Candidates: 11 crystals that contain iridium. Target: a density of 16.498 g/cm³, within 0.400 g/cm³. Method PBEsol, code Quantum ESPRESSO 7.5, one candidate per run. For all candidates, the mean atomic mass is known beforehand:

| candidate | structure | mean atomic mass (u) |
|---|---|---|
| NiIrRu2 | P2/m | 113.26 |
| NbRhIr2 | P4/mmm | 145.06 |
| TiIrSi | P-62m | 89.39 |
| Ir4SiGe | P-6m2 | 144.93 |
| TiAlCoIr | P4mm | 81.50 |
| Al4CoIr | Cmmm | 59.85 |
| NiIr | R-3m | 125.46 |
| TiIrO4 | Cmmm | 50.68 |
| AgIr3 | Cmmm | 171.13 |
| IrCS4 | P2_1/c | 55.41 |
| Al3NiCuIr | P4mm | 65.90 |

Among crystals that contain iridium, a higher mean atomic mass mostly goes with a higher density, according to earlier results. The search uses this. The search starts with Ir4SiGe, which gives 17.369 g/cm³. Since the value is above the target, a candidate with a lower mean atomic mass follows: NiIrRu2, at 113.26 u. Result: 14.575 g/cm³. Joining the last two results by a straight line, the target corresponds to a mean atomic mass near 135.06 u. Next is NiIr, at 125.46 u, giving 16.760 g/cm³. It matches the target of 16.498 g/cm³. Search complete after three runs.